Calculations with SevenNet-0 in SevenNet serve to find the biaxial strain in the (110) plane at which the mean nearest-neighbour distance of HfSi2GeO8 (I-4m2) equals 1.7029 Å within 0.0007 Å. Runs could be performed at -1, 0, +1 and +2 % and at no other settings.

A first calculation at +1 % gives 1.7121 Å.

The value so far is too high. Since stretching a crystal usually moves its atoms apart, the next setting is 0 %, which gives 1.7074 Å.

A linear estimate from the last two runs puts the target near -1.0 %. The closest setting available is -1 %, which gives 1.7027 Å.

The search thus ends after three runs, the target of 1.7029 Å being met within the tolerance.